## Screening of films that contain nitrogen for a target ionisation energy

A search is made among 15 films that contain nitrogen for an ionisation energy of 4.72 eV, within 0.10 eV. One candidate at a time is calculated, with r2SCAN in the unnamed code. The candidates and their band gap, taken from earlier calculations:

| candidate | crystal structure | film | band gap (eV) |
|---|---|---|---|
| YSc3Ga2In3N9(010) | – | 7 Å, Ga at the surface | 0.81 |
| Lu2YN3(010) | Immm | 4.8 Å | 0.92 |
| ScAlGaN3(11-20) | P3m1 | 6.4 Å | 2.30 |
| YSc4N5(100) | C2/m | 9.4 Å | 0.90 |
| MgMoN2(11-20) | P6_3/mmc | 7.2 Å | 0.23 |
| Ca2VN3(001) | C2/c | 17.2 Å | 1.85 |
| In2PN(11-20) | P3m1 | 3.9 Å | 1.88 |
| Y2Sc3In5N10(010) | – | 8 Å, Y at the surface | 0.16 |
| Sc3GaN4(100) | I4/mmm | 11.2 Å | 1.23 |
| Si2N2O(110) | Cmc2_1 | 9.4 Å | 4.23 |
| GaN(110) | zinc blende | 6.4 Å | 1.98 |
| Al2PN(11-20) | P3m1 | 10.5 Å | 1.39 |
| AlBN2(010) | Pmc2_1 | 5.0 Å | 2.67 |
| Cd2Ge2As3N(110) | – | 8 Å, N at the surface | 0.78 |
| YSc2N3(001) | Cmcm | 7.0 Å | 0.76 |

The choice was guided by earlier results for films that contain nitrogen: where the band gap is larger, the ionisation energy is mostly higher as well. The search starts with GaN(110), for which an ionisation energy of 5.96 eV is obtained. The result is too high, so a crystal with a smaller band gap is taken next: YSc3Ga2In3N9(010), with 0.81 eV. It gives 4.78 eV. This crystal matches the target, so the search is stopped. Total: two runs.